Screening of films that contain phosphorus for electron affinity

Calculations with PBE in GPAW 26.7.0, made for one candidate at a time, are used to identify which of 12 films that contain phosphorus has an electron affinity of 4.125 eV, within 0.040 eV. Structural relaxation preceded the calculations and was carried out with r2SCAN.

For each candidate, the band gap is known from earlier calculations and is given here.

| candidate | crystal structure | film | band gap (eV) |
|---|---|---|---|
| In3SbP2(010) | Imm2 | 19.3 Å | 0.33 |
| In3AsPN(010) | Cm | 8.1 Å | 0.85 |
| AlInP2(100) | Pmn2_1 | 6.0 Å | 1.23 |
| In2SbP(11-20) | P3m1 | 6.7 Å | 0.75 |
| Ga3Sb2P(010) | Imm2 | 18.7 Å | 0.34 |
| AlGaIn2P4(010) | Cm | 6.1 Å | 0.68 |
| Ba2PCl(11-20) | R-3m | 9.2 Å | 1.18 |
| Cd2PI(11-20) | P3m1 | 6.5 Å | 1.45 |
| GaP(110) | zinc blende | 5.8 Å | 0.50 |
| AlInSbP(11-20) | R3m | 4.3 Å | 1.69 |
| Al2SbP(110) | – | 9 Å, P at the surface | 0.77 |
| Al3AsPN(11-20) | P3m1 | 7.3 Å | 1.31 |

Guided by earlier results for films that contain phosphorus, in which a larger band gap mostly came with a smaller electron affinity, the search picks its candidates accordingly.

Calculation begins with GaP(110), which gives 4.898 eV.

Because the last result is too high, In3AsPN(010) is chosen next for its larger band gap, 0.85 eV. It yields 4.135 eV.

The result matches the target of 4.125 eV within the tolerance, so this is the crystal that was looked for.